Among 12 crystals of space group Pm-3m that contain chlorine, one with a longitudinal speed of sound of 7.65 km/s, within 0.10 km/s, was sought. Each candidate was calculated in turn with PET-OMAD-S in UPET 0.3.1. Values of the mean nearest-neighbour distance from earlier calculations are given below for all candidates.

```json
[
  {"candidate": "Cs3KCl4", "mean nearest-neighbour distance (Å)": 3.390},
  {"candidate": "K4HCl3", "mean nearest-neighbour distance (Å)": 3.081},
  {"candidate": "Rb4ICl3", "mean nearest-neighbour distance (Å)": 3.397},
  {"candidate": "K4BrCl3", "mean nearest-neighbour distance (Å)": 3.165},
  {"candidate": "K4H3Cl", "mean nearest-neighbour distance (Å)": 2.957},
  {"candidate": "BaSr3Cl8", "mean nearest-neighbour distance (Å)": 3.015},
  {"candidate": "Li4I3Cl", "mean nearest-neighbour distance (Å)": 2.872},
  {"candidate": "Rb4BrCl3", "mean nearest-neighbour distance (Å)": 3.314},
  {"candidate": "Rb4Br3Cl", "mean nearest-neighbour distance (Å)": 3.389},
  {"candidate": "Li4H3Cl", "mean nearest-neighbour distance (Å)": 2.245},
  {"candidate": "Na4BrCl3", "mean nearest-neighbour distance (Å)": 2.850},
  {"candidate": "Na4H3Cl", "mean nearest-neighbour distance (Å)": 2.590}
]
```

For crystals of space group Pm-3m that contain chlorine, a larger mean nearest-neighbour distance had mostly gone with a lower longitudinal speed of sound in earlier results, and this was used to decide which candidate to try. The calculation for BaSr3Cl8, taken first, gave 4.00 km/s. Since the value fell short of the target, Li4H3Cl, with its smaller mean nearest-neighbour distance of 2.245 Å, was taken next, giving 7.67 km/s. That result was within the tolerance, and the search among the crystals ended with this one.